## Which of the crystals that contain lead has the wanted minimum direct gap

Which of 10 crystals that contain lead has a minimum direct gap of 0.5 eV, within 0.1 eV? We calculate the minimum direct gap one candidate at a time with r2SCAN in the unnamed plane-wave code. For each candidate, the mean atomic mass is already known:

| candidate | mean atomic mass (u) |
|---|---|
| PbTe (NiAs type) | 167.40 |
| ZnHg2Pb3Te6 (P3m1) | 154.48 |
| SrHf2PbO6 (P4/mmm) | 74.78 |
| Hf2SnPbO6 (Amm2) | 77.89 |
| BaTi2PbO6 (Imm2) | 53.63 |
| Ba2TiPbO6 (P4mm) | 62.57 |
| Ba4Zr5PbO15 (Cmmm) | 58.10 |
| CdPb3Te2Se2 (R3m) | 143.39 |
| La2HfPbO6 (R-3) | 75.95 |
| Cs2Pb2IBr2Cl3 (Pmm2) | 107.33 |

Earlier results on crystals that contain lead guide the search. In that group, crystals whose mean atomic mass is higher mostly have a smaller minimum direct gap.

We start with Ba2TiPbO6, which gives 2.0 eV. That is too high, so we take a crystal with a higher mean atomic mass: Cs2Pb2IBr2Cl3, with 107.33 u. It gives 2.0 eV. The value lies above the target, so the next candidate has a higher mean atomic mass: ZnHg2Pb3Te6 at 154.48 u, giving 0.5 eV. With this the target 0.5 eV is reached, and this crystal is our answer. The search uses three runs.